To find a crystal with a band gap of 1.803 eV, within 0.200 eV, among 15 crystals of three elements, the candidates are calculated successively with QSGW in VASP 6.6.1. The structures used here are those obtained from a previous relaxation with r2SCAN. For each candidate, the mean atomic mass is already available and is listed below.

```
candidate                  mean atomic mass (u)
AlInAs2 (P3m1)                            72.91
LaAlO3 (R-3c)                             42.78
ScSbO4 (Cmmm)                             38.45
Ca2SeS (P-4m2)                            47.80
Ca2CdO3 (P-3m1)                           40.09
ScAsO4 (Cmmm)                             30.65
Zn5CdO6 (R32)                             44.61
ZnGeO3 (R-3)                              37.20
MgWN2 (P6_3/mmc)                          59.04
SiGeO4 (I4_1md)                           27.45
SrTiO3 (I4/mcm)                           36.70
BaZrO3 (cubic perovskite)                 55.31
KNbO3 (R3m)                               36.00
CaMoO4 (I4_1/a)                           33.34
ZrSiO4 (I4_1/amd)                         30.55
```

For crystals of three elements, earlier results suggest that a higher mean atomic mass usually accompanies a smaller band gap, and the candidates are chosen with this in mind. The search begins with SiGeO4, whose band gap is calculated to be 7.200 eV. Since the value exceeds the target, the next candidate should have a higher mean atomic mass. The choice falls on MgWN2 (59.04 u), which gives 1.845 eV. This crystal is therefore the one sought, and the search ends.